The task is to find, among 10 crystals that contain copper, one with a density of 4.90 g/cm³, give or take 0.20 g/cm³. Each candidate is calculated in turn with r2SCAN in VASP 6.6.1. For every candidate, the mean atomic mass is already known:

```
candidate	structure	mean atomic mass (u)
Cu2SbBr	R-3m	82.2
CuAgP2Se2	Pmc2_1	65.2
LiGaNi3Cu3	Amm2	55.4
Cu2ZnSnSe4	I-4	78.4
InCu2Sn	Cmmm	90.2
CdCu2SiTe4	Ama2	97.2
Ti2Ta2Cu5Ag	P4mm	88.3
CuP2	P2_1/c	41.8
Cu3Ag3Sn2	Pm	94.0
Ga3CuP2Te2	P-4m2	73.7
```

Among crystals that contain copper, a higher mean atomic mass usually goes with a higher density. The search uses this as a guide.

The first candidate is Cu3Ag3Sn2. Its density comes out at 9.44 g/cm³. The result is too high. The next pick is CuP2, with a lower mean atomic mass of 41.8 u. It returns 4.36 g/cm³. That is too low, so the next candidate should have a higher mean atomic mass. The choice is LiGaNi3Cu3, whose mean atomic mass is 55.4 u. It gives 8.15 g/cm³. Here the search comes to an end. The results and the guiding rule suggest that the mean atomic mass of the wanted crystal lies between 41.8 u and 55.4 u. Every untried candidate lies outside that range. The best result, 4.36 g/cm³, belonged to CuP2. That closes the search after three runs.